Which of 15 crystals of space group P3m1 has a maximum zone-centre phonon frequency without LO shift of 374.4 cm⁻¹, within 20.0 cm⁻¹? We calculate the maximum zone-centre phonon frequency without LO shift for one candidate at a time, with PBEsol in the unnamed code. We already have the bulk modulus for all candidates from earlier calculations. They are listed below.

| candidate | bulk modulus (GPa) |
|---|---|
| InAlSb2 | 47.9 |
| AlGaCO | 127.3 |
| InAgSe2 | 50.6 |
| TaSiN2 | 258.4 |
| Cu2AgRh | 176.4 |
| Al2Ga4P3N3 | 116.5 |
| TiMo2SiC4 | 209.5 |
| Zn3TeS2 | 65.1 |
| TiTaCN | 304.8 |
| Mg3Zn3Se2S4 | 62.5 |
| AlGa5As5P | 72.0 |
| ZnCd5Se3S3 | 58.1 |
| AlCuAg2 | 120.8 |
| In6SbAs4P | 54.1 |
| In2CS | 73.6 |

Among crystals of space group P3m1, a higher bulk modulus mostly goes with a higher maximum zone-centre phonon frequency without LO shift. Earlier results show this. It guides our choice.

Our first choice is InAgSe2. The calculated maximum zone-centre phonon frequency without LO shift is 214.3 cm⁻¹. Too low. We need a higher bulk modulus, so we take Al2Ga4P3N3 (116.5 GPa). It gives 696.5 cm⁻¹. The straight line through the last two results reaches the target at a bulk modulus of about 72.5 GPa, and AlGa5As5P (72.0 GPa) is closest among those left. It gives 374.4 cm⁻¹. So this is the crystal we were looking for.